### PdAs2 (C2/c): solving for the share of As replaced by P that yields a given lattice parameter b

Goal of this workflow: a lattice parameter b of 5.9676 Å (within 0.0200 Å) for PdAs2 (C2/c), reached by adjusting the share of As replaced by P. Each run is a PBEsol calculation in SIESTA. Only the following settings are available for runs: 0, 25, 50, 75 and 100 %.

To begin, we calculate at 25 %. The result is 6.1602 Å. This is too high. To find out which way the value moves, we make a second run at 75 % and get 5.9659 Å. This is within the tolerance of the target, so the search stops here.